# Search over strain along [0001] under uniaxial stress for a given volume per atom in GaInO3 (P6_3/mmc)

Calculations with PBEsol in VASP 6.6.1 serve to determine the strain along [0001] under uniaxial stress at which GaInO3 (P6_3/mmc) reaches a volume per atom of 11.728 Å³, within 0.010 Å³. Calculations can be carried out only at the following settings: -1.5, 0, +1.5 and +3 %.

A first run at 0 % yields 11.575 Å³.

It is known that stretching a crystal usually gives it more volume. With the current value too low, the search moves to +1.5 %, and the run returns 11.646 Å³.

From a linear estimate through the last two runs, the target lies near +3.2 %. The run at +3 %, the closest available, gives 11.722 Å³.

The search is complete, since this value is within the tolerance.